Using PBEsol in VASP, I looked for the biaxial strain in the (001) plane at which the minimum direct gap of CaS (rock salt) equals 3.015 eV to within 0.002 eV. I could only run the calculations at -1.5, -0.75, 0, +0.75 and +1.5 %, so the answer has to come from those settings.

At 0 %, the result is 3.003 eV. The value is below the target. With only one point I cannot yet tell the direction, so my second run is at -1.5 %, giving 2.910 eV. Since that went the wrong way, I switched to +0.75 % on the other side, which gives 3.009 eV. That step went the right way but not far enough, so I went further, to +1.5 %. It gives 3.015 eV. Since this is within the tolerance, there was no need for another run.

The table below lists every run I have just described, in the order in which I carried them out.

```
strain (%)  minimum direct gap (eV)
0                             3.003
-1.5                          2.910
0.75                          3.009
1.5                           3.015
```